# Matching a wanted ionisation energy within films that contain cadmium

The target is an ionisation energy of 6.58 eV, within 0.09 eV, and the candidates are 13 films that contain cadmium. Calculations with PBE0@PBE in GPAW are run for one candidate after another. The crystal structures used here were relaxed beforehand with PBEsol. The following table gives the band gap of the candidates, as obtained in earlier calculations.

```
candidate         crystal structure                     film  band gap (eV)
Na2CdSnSe4(010)                C2/m                    8.0 Å            3.1
CdF2(110)                  fluorite                   15.2 Å            5.8
ZnCd2SeS2(100)                I-4m2                    6.1 Å            3.2
Be2CdHgS4(11-20)               P3m1                    5.6 Å            3.8
ZnCdSeS(11-20)                 P3m1                    6.1 Å            3.8
Cd4Se3S(10-10)                    –   15 Å, S at the surface            2.6
Cd4TeSe3(10-10)                   –  15 Å, Te at the surface            2.0
Zn2Cd2TeSe3(010)                 Cm                    4.2 Å            4.0
MgCd3O4(010)                   Amm2                   13.0 Å            2.3
Cd4HgTe5(100)                   I-4                    5.1 Å            3.1
ZnCdTe2(110)                  I-42d                    6.7 Å            3.0
CdSnO3(11-20)                   R-3                    5.5 Å            3.4
BeCdSeS(11-20)                  R3m                    3.9 Å            4.5
```

Among films that contain cadmium, a larger band gap has mostly gone with a higher ionisation energy in earlier results. This trend guides the choice of candidates. Starting with Cd4HgTe5(100), the calculated ionisation energy is 6.19 eV. The result is below the target. The search therefore moves to a crystal with a larger band gap, CdSnO3(11-20) (3.4 eV), which gives 8.27 eV. By a straight line through the two latest results, the target lies near a band gap of 3.2 eV. So next is ZnCd2SeS2(100), at 3.2 eV: 6.62 eV. With this result inside the tolerance, the crystal is identified, and the workflow stops after three runs.